This workflow looks for the pressure that brings the density of ZrTiSi2 (Pmmm) to 5.05 g/cm³, with a tolerance of 0.02 g/cm³. The calculations use PBE in SIESTA 5.4.2. Only the settings 0, 3, 6, 9 and 12 GPa can be computed.

At 0 GPa, the first calculation gives 4.91 g/cm³. So far the value is too low. It is known that pressure raises the density, and this points to 3 GPa as the next setting. The run there returns 5.04 g/cm³. This value matches 5.05 g/cm³ within the tolerance, which ends the search.